# Matching a set mean nearest-neighbour distance for Si4Ge11Sn (Pm) by varying the biaxial strain in the (010) plane

The mean nearest-neighbour distance of Si4Ge11Sn (Pm) is calculated at several values of biaxial strain in the (010) plane with PBEsol in GPAW, until it reaches 2.4089 Å to within 0.0020 Å. Results can only be obtained for -1, 0, +1 and +2 %.

The initial calculation, at 0 %, returns 2.4210 Å. At this stage the result is too high. It is known that stretching a crystal usually moves its atoms apart, so the search moved to -1 %, which gave 2.4083 Å. This lies within the tolerance, so the search ends here. An interpolation between the runs puts the point of exactly 2.4089 Å at roughly -0.95 %.